The volume per atom of SiO2 (Fd-3m) should come to 17.04 Å³, within 0.02 Å³. I searched for the strain along [111] under uniaxial stress that does this, using PBEsol in VASP. The calculations can only be done at -2.4, -1.2, 0, +1.2 and +2.4 %, so those are the values to pick from.

At 0 %, the result was 17.14 Å³.

So far the value is too high. Since stretching a crystal usually gives it more volume, the next setting should be -2.4 %. It gives 16.94 Å³.

From the last two runs, a linear estimate gives roughly -1.2 %. So I ran -1.2 %, the nearest setting. That gave 17.04 Å³.

This lies within the tolerance of the target. The search took three runs.